# Which of the crystals that contain rhodium has the wanted transverse speed of sound

Task: among 15 crystals that contain rhodium, find one with a transverse speed of sound of 3.431 km/s, within 0.050 km/s. The transverse speed of sound is calculated one candidate at a time with PBEsol in Quantum ESPRESSO 7.5. Earlier calculations give the volume per atom of each candidate:

| candidate | volume per atom (Å³) |
|---|---|
| Al3Rh2Ru (P-3m1) | 13.1 |
| AgRh3 (Cu3Au type) | 14.3 |
| Sc3AuRh2 (P-3m1) | 17.1 |
| TiTaRh6 (Fm-3m) | 14.0 |
| ScRh3 (Cu3Au type) | 14.5 |
| ScAlRh2 (P4/mmm) | 14.5 |
| Pt3Rh (Cu3Au type) | 14.6 |
| LiIn2Rh (Heusler) | 16.5 |
| NbNi2Rh (P4/mmm) | 12.7 |
| NiRh3 (P-6m2) | 12.9 |
| PdRh3 (Cu3Au type) | 13.8 |
| AuRh3 (Cu3Au type) | 14.4 |
| Ga2RhRu (Heusler) | 13.3 |
| YRh2 (cubic Laves) | 17.2 |
| Fe3RhN (Pm-3m) | 10.8 |

The choice rests on earlier results for crystals that contain rhodium. There, the transverse speed of sound is mostly lower where the volume per atom is larger.

Starting with Ga2RhRu gives 3.157 km/s. The last result is below the target, so the search moves to a smaller volume per atom. NbNi2Rh, with 12.7 Å³, gives 3.446 km/s. That matches 3.431 km/s within the tolerance, so this is the crystal.